Using VASP 6.6.1 with PBEsol, 14 crystals that contain hafnium are screened one at a time for a mean nearest-neighbour distance of 1.773 Å, within 0.030 Å.

The mean atomic mass of every candidate is already known and is listed below.

```json
[
  {"candidate": "Sr3HfSnO7", "structure": "I4mm", "mean atomic mass (u)": 56},
  {"candidate": "Hf2Nb2CrN5", "structure": "R3m", "mean atomic mass (u)": 66},
  {"candidate": "HfSnS4", "structure": "Imma", "mean atomic mass (u)": 71},
  {"candidate": "HfPt2SnS8", "structure": "C2/m", "mean atomic mass (u)": 79},
  {"candidate": "ZrHf2AsC", "structure": "R3m", "mean atomic mass (u)": 107},
  {"candidate": "ZrHfSiO6", "structure": "P1", "mean atomic mass (u)": 44},
  {"candidate": "Zr2HfMoC2N2", "structure": "Pm", "mean atomic mass (u)": 64},
  {"candidate": "HfTiCN", "structure": "Pm", "mean atomic mass (u)": 63},
  {"candidate": "ZrHf2C3", "structure": "P2/m", "mean atomic mass (u)": 81},
  {"candidate": "Hf2Nb2Si3Ge", "structure": "Pm", "mean atomic mass (u)": 87},
  {"candidate": "HfTiCrN3", "structure": "Imm2", "mean atomic mass (u)": 53},
  {"candidate": "HfTa2NbC4", "structure": "Pmm2", "mean atomic mass (u)": 85},
  {"candidate": "Sr2ZrHfO6", "structure": "C2/m", "mean atomic mass (u)": 54},
  {"candidate": "HfSiGeN4", "structure": "Cc", "mean atomic mass (u)": 48}
]
```

Guided by earlier results for crystals that contain hafnium, where a higher mean atomic mass mostly came with a larger mean nearest-neighbour distance, the search picks candidates accordingly. Run 1: HfTa2NbC4, with 2.225 Å. That is too high, so a crystal with a lower mean atomic mass is next: HfTiCrN3, with a mean atomic mass of 53 u. It gives 2.090 Å. With the result too high, the search moves to ZrHfSiO6, whose mean atomic mass is 44 u, a lower value. It yields 1.767 Å. Since this crystal fits, the search stops after three runs.